The question is at which biaxial strain in the (001) plane the density of Zn2SiGeN4 (Pc) comes to 5.45 g/cm³ to within 0.01 g/cm³. It is answered by calculations with MACE-MPA-0 in MACE. The protocol allows calculations at -2, -1, 0, +1 and +2 % and at no intermediate or further settings.

First setting: 0 %. Result: 5.31 g/cm³. The current result is too low. It is known that stretching a crystal usually lowers its density, so the search moves to −1 %, where the value is 5.38 g/cm³. Estimate (straight line through the last two runs): about −2.0 %. Next run at −2 %, nearest available. Result: 5.45 g/cm³. This meets the target of 5.45 g/cm³ within the tolerance, and the search stops here.